Finding the biaxial strain in the (001) plane that gives Sc2TaNbO8 (I-4) the wanted minimum direct gap

At which biaxial strain in the (001) plane does Sc2TaNbO8 (I-4) have a minimum direct gap of 4.39 eV? We accept a deviation of 0.01 eV. The calculations use r2SCAN+D3(BJ)-ATM in the unnamed code. The crystal structures were relaxed beforehand with another method, r2SCAN. Only the settings -3, -2, -1 and 0 % can be used for the runs.

The search starts at 0 %, with a result of 4.19 eV. Our first run took an end setting. The value came out too low. So we can only move in one direction. We try -2 % and get 4.35 eV. Right direction, too small a step. We continue to -3 %. The result is 4.39 eV. That meets the target of 4.39 eV. No more runs are needed.